# On the biaxial strain in the (001) plane at which Al3SbP2 (I-4m2) attains a prescribed band gap

To find the biaxial strain in the (001) plane that brings the band gap of Al3SbP2 (I-4m2) to 0.981 eV within 0.007 eV, a series of RPBE calculations was run in GPAW 26.7.0. All structures had been relaxed beforehand at the PBEsol level. Calculations are, however, available only at -0.8, 0, +0.8 and +1.6 %, so the answer must be drawn from these settings alone.

Starting at 0 %, one obtains 1.083 eV. This is too high, and a single run does not show in which direction to proceed, so a second run is made at +1.6 %. It gives 1.126 eV. Since the previous step led away from the target, the setting is taken to −0.8 % on the other side, where the result is 0.977 eV. This agrees with the target of 0.981 eV to within the tolerance, and the search ends after three runs. An interpolation between the calculated points puts the exact value of 0.981 eV at roughly −0.770 %.